### Finding a crystal with a given ionisation energy among films that contain selenium

The aim was to find, among 11 films that contain selenium, one whose ionisation energy is 4.55 eV to within 0.04 eV, calculating candidates one after another with PBE in VASP.

Earlier calculations provide the mean nearest-neighbour distance for the candidates, as summarised in the table.

| candidate | crystal structure | film | mean nearest-neighbour distance (Å) |
|---|---|---|---|
| Cd2SeS(11-20) | R-3m | 4.0 Å | 2.5387 |
| CdSe(110) | zinc blende | 6.6 Å | 2.6348 |
| InCuSe2(110) | I-42d | 6.2 Å | 2.4377 |
| Cd5Te3Se2(110) | – | 12 Å, Se at the surface | 2.7443 |
| Zn4BeSe5(100) | I-4m2 | 4.0 Å | 2.3292 |
| SiSe2(110) | I-42d | 10.0 Å | 2.2472 |
| Sn2Pb3Se3S2(11-20) | R-3m | 8.6 Å | 2.7629 |
| MgCd2SeS2(11-20) | P3m1 | 4.2 Å | 2.4592 |
| ZnCdSe2(11-20) | P3m1 | 8.4 Å | 2.4903 |
| HgSe(110) | zinc blende | 4.4 Å | 2.6194 |
| GaPSe4(100) | I-4 | 9.0 Å | 2.2605 |

For films that contain selenium, earlier results show a lower ionisation energy mostly where the mean nearest-neighbour distance is larger, so this trend guides the search.

We started with MgCd2SeS2(11-20), which gives 6.16 eV.

Too high, so a larger mean nearest-neighbour distance was needed next. Cd5Te3Se2(110), with a mean nearest-neighbour distance of 2.7443 Å, yields 5.41 eV.

The result exceeds the target, so the next choice was Sn2Pb3Se3S2(11-20), with its larger mean nearest-neighbour distance of 2.7629 Å. It gives 4.57 eV.

Sn2Pb3Se3S2(11-20) gives 4.57 eV, which meets the target of 4.55 eV after three runs.